This memo covers a search through 15 crystals of space group I4/mmm for a maximum zone-centre phonon frequency without LO shift of 200.4 cm⁻¹, with a tolerance of 50.0 cm⁻¹. I run r2SCAN calculations in GPAW 26.7.0 on one candidate at a time.

For each candidate, the mean nearest-neighbour distance is known from earlier calculations:

```
candidate,mean nearest-neighbour distance (Å)
ZrCo2Si2,2.36
LuNi2Si2,2.42
TaAl3,2.71
TiAl3,2.70
WSi2,2.59
BaCu2S2,2.58
TiH2,1.91
YRh2Si2,2.54
VAl3,2.65
Zr2Cu,2.85
Al2Ru,2.59
LaC2,1.74
NbAl3,2.71
NaGa4,2.68
HfAu2,2.91
```

Earlier results for crystals of space group I4/mmm show that those with a larger mean nearest-neighbour distance mostly have a lower maximum zone-centre phonon frequency without LO shift. This relation guides the choice among the candidates.

For HfAu2, the first candidate, I get 145.1 cm⁻¹.

The value lies below the target, which points to a smaller mean nearest-neighbour distance. The next candidate is Zr2Cu, with 2.85 Å, and it yields 218.8 cm⁻¹.

The result meets the target value 200.4 cm⁻¹, so this is the crystal I was looking for.